Among 13 sheets that contain sulfur, we look for one with an ionisation energy of 6.451 eV within 0.040 eV. MS2 calculations in GPAW handle one candidate after the other. A prior relaxation with PBE+D3(BJ) provides the crystal structures for these calculations.

Each candidate already has a band gap from earlier calculations. The table collects these values.

```
candidate                 form  band gap (eV)
WMoS4             single layer           1.81
GaSBr             single layer           1.79
MoS2              single layer           1.77
Al2SeS            single layer           2.41
GaInSeS               4 layers           1.18
GaS               single layer           2.74
HfSeS                 4 layers           0.62
InS               single layer           2.21
PtS2                  4 layers           0.60
Sb2S3                 2 layers           0.56
SnS2       parallel, S over Sn           1.74
HfS2                  5 layers           1.19
WS2               single layer           1.97
```

This trend holds for sheets that contain sulfur in earlier results: as the band gap gets larger, the ionisation energy mostly gets higher. It guides which candidate comes next.

1. Sb2S3 comes first and gives an ionisation energy of 5.657 eV.
2. That is too low, so the next candidate has a larger band gap: GaSBr, at 1.79 eV. It gives 6.627 eV.
3. A linear estimate from the last two results places the target near a band gap of 1.57 eV. The closest remaining candidate is SnS2, at 1.74 eV, which yields 7.016 eV.
4. Against the rule of thumb, SnS2 lands further from the target. The band gap alone does not decide the outcome. Since the value is too high, we move to a smaller band gap and calculate HfSeS (0.62 eV), which yields 5.968 eV.
5. The last two results, joined by a straight line, point to a band gap of about 1.14 eV. Of the candidates left, GaInSeS lies closest with 1.18 eV. It gives 5.802 eV.
6. With GaInSeS, the value moves away from the target, which shows that the band gap is not the only factor at work. To raise the value, the next candidate is HfS2, with a larger band gap of 1.19 eV. It gives 6.474 eV.

This crystal reaches the target of 6.451 eV within the tolerance, and the search stops.